## MgAl2GeC (P3m1): setting the volume per atom by means of pressure

Calculations with PBE in VASP are carried out at several settings of pressure in order to determine where the volume per atom of MgAl2GeC (P3m1) reaches 15.4 Å³, within 0.1 Å³. Calculations are available only at the following settings: 0, 1.5, 3, 4.5 and 6 GPa.

The search begins at 0 GPa, where the result is 15.7 Å³.

At this stage the result is too high. It is known that pressure lowers the volume per atom. The search therefore moves to 1.5 GPa, where the calculated value is 15.4 Å³.

The deviation from 15.4 Å³ is within the tolerance. The search is therefore complete after two runs.